At which biaxial strain in the (001) plane does the volume per atom of SnSiO4 (C222_1) reach 16.436 Å³, within 0.050 Å³? PBEsol calculations in GPAW 26.7.0 answer this. The entries for this crystal cover -2, -1, 0, +1 and +2 % and no other settings.

First run: -1 %, giving 15.877 Å³. The value so far is too low. Since stretching a crystal usually gives it more volume, the next run uses 0 %, which gives 16.148 Å³. By linear estimate from the last two runs, the target lies near +1.1 %. The run at +1 %, the closest setting available, gives 16.417 Å³. The result meets the target of 16.436 Å³ within the tolerance. The search is complete.